Here we search for the strain along [001] under uniaxial stress that gives W5Si3 (I4/mcm) a volume per atom of 14.23 Å³, within 0.01 Å³, using PBEsol in GPAW. Only the settings -1, 0, +1 and +2 % are available for runs.

A first run at 0 % gives 14.21 Å³. Because stretching a crystal usually gives it more volume, a value that is too low points to +2 %. That run gives 14.35 Å³. The runs at 0 % and +2 % lie on either side of the target, so we go to +1 % between them and get 14.28 Å³. No setting hits the target. The neighbours 0 % and +1 % give results on either side of 14.23 Å³, but neither is within the tolerance. The closer one is 0 %, with 14.21 Å³. A straight line between the two reaches 14.23 Å³ at about +0.3 %.